We seek the share of Se replaced by S at which CdSe (wurtzite) attains a maximum zone-centre vibration frequency of 228.2 cm⁻¹ to within 10.0 cm⁻¹, determining it through PET-OMAD-S calculations in UPET. In practice this question can only be addressed at 0, 25, 50, 75 and 100 %, since these are the only settings at which runs are possible.

The opening run is made at 100 % and returns 293.9 cm⁻¹. A value that is too high at the very end of the range leaves only the settings on one side to be tried, and the search accordingly moved to 75 %, where the result was 286.9 cm⁻¹. The last step went in the right direction but not far enough, so the next run is made further on, at 50 %, giving 272.9 cm⁻¹.

Continuing in the same direction, the next run at 25 % returns 257.4 cm⁻¹. Moving in the right direction without yet reaching the target, the search proceeds to 0 %, where the result is 183.9 cm⁻¹. No available setting satisfies the target of 228.2 cm⁻¹. The results for the adjacent settings 0 % and 25 % lie on either side of it without coming within the tolerance, and the nearer of them, 25 %, gives 257.4 cm⁻¹. Interpolating linearly between the two suggests that the target would be reached at about 15 %.

The following table gathers all of the runs just described, kept in their original sequence.

| share replaced (%) | max. vibration at Γ (cm⁻¹) |
|---|---|
| 100 | 293.9 |
| 75 | 286.9 |
| 50 | 272.9 |
| 25 | 257.4 |
| 0 | 183.9 |